The task is to determine at which biaxial strain in the (10-10) plane the mean nearest-neighbour distance of GaN (wurtzite) comes to 1.9523 Å within 0.0005 Å. Each run is an HSE06 calculation in VASP. Runs are available only at 0, +1, +2 and +3 %, and no intermediate settings may be used.

Our first run is made at 0 %, and it gives 1.9457 Å.

At this stage the value is too low. It is known that stretching a crystal usually moves its atoms apart, and so the setting +2 % should bring the value closer to the target. The run gives 1.9526 Å.

That is close enough to 1.9523 Å to meet the tolerance, and the search is therefore finished.